At which pressure does the elastic constant C11 of BaF2 (fluorite) reach 112.9 GPa, within 2.0 GPa? Calculations with PBEsol in Quantum ESPRESSO answer the question. Calculations are available only at 0, 4, 8 and 12 GPa.

A first run at 0 GPa yields 95.0 GPa. The search began at the end of the range of settings, where the result came out too low. This leaves settings on one side only. With 8 GPa the calculation gives 128.5 GPa. The last two runs, joined by a straight line, point to about 4.3 GPa. The nearest setting on offer is 4 GPa. It gives 112.4 GPa. The target is reached within the tolerance, and the search finishes here.